We want to find, among 12 crystals of three elements, one with a minimum direct gap of 2.199 eV, give or take 0.100 eV. I calculate the minimum direct gap with PBE in GPAW 26.7.0 with local orbitals for one candidate after the other. The structures used here come from an earlier relaxation with PBEsol, not with the method used for these values.

Below, each candidate is listed with its mean atomic mass, which was known beforehand.

```
candidate         mean atomic mass (u)
Al2GaP3 (P3m1)                   36.10
TiZnO3 (R-3)                     32.25
Cd2TeSe (R3m)                   107.85
GaAlN2 (P2/m)                    31.18
GaCuSe2 (I-42d)                  72.80
SnSiO4 (P2)                      35.13
Pb2SeS (P4/mmm)                 131.36
FeRuS4 (P2/m)                    47.53
AlGaO3 (C2/m)                    28.94
CaTiO3 (Pnma)                    27.19
GaInO3 (R32)                     46.51
Mg5Cd3S8 (P-42m)                 44.70
```

In earlier results for crystals of three elements, the ones with a higher mean atomic mass were mostly the ones whose minimum direct gap was smaller, and that guided the order of the search.

First came SnSiO4. Its minimum direct gap came out at 2.360 eV.

The result lies above the target. The next candidate was Al2GaP3, with a higher mean atomic mass of 36.10 u, and it gave 2.173 eV.

Since that is close enough to 2.199 eV, this crystal is the one the search was meant to find, and the search ends after two runs.